Matching a desired volume per atom among crystals of space group R3m

Calculations with PBE in GPAW, one candidate at a time, are used to find which of 12 crystals of space group R3m has a volume per atom of 20.1 Å³, allowing 0.4 Å³.

The table below lists the mean atomic mass of each candidate, which is already known.

| candidate | mean atomic mass (u) |
|---|---|
| Ag3TeS3Cl | 72.86 |
| ZnHgSe2 | 105.98 |
| GaAuSeS | 94.43 |
| AlSbAs2 | 74.65 |
| CdSnTe3 | 122.78 |
| GaInAs2 | 83.60 |
| CuInS2 | 60.62 |
| AlAuAsCl | 83.58 |
| MnZnSe2 | 69.56 |
| ZnHgS2 | 82.52 |
| BaSrTi2O6 | 41.67 |
| Hg2PCl | 116.90 |

For crystals of space group R3m, previous calculations show that those with a higher mean atomic mass usually also have a larger volume per atom, and the search makes use of this trend.

For GaInAs2, the first crystal tried, the result is 26.7 Å³.

The value lies above the target. A lower mean atomic mass is needed, and CuInS2, with 60.62 u, gives 20.2 Å³.

This is within the tolerance of the target value, so this crystal is the answer.